This entry tracks a search for the biaxial strain in the (0001) plane that brings the density of InAgO2 (R-3m) to 6.873 g/cm³, within 0.020 g/cm³, using PBEsol calculations in VASP. Bear in mind that we can only look at 0, +1.2, +2.4 and +3.6 %, since those are the settings for which runs can be done here.

The first run, at 0 %, gives 7.213 g/cm³. The value so far is too high. Since stretching a crystal usually lowers its density, the next setting to try is +2.4 %, which gives 6.974 g/cm³. A straight line through the last two runs reaches the target at about +3.4 %. The nearest available setting is +3.6 %, which gives 6.861 g/cm³. The search is finished: the result lies within the tolerance, reached in three runs.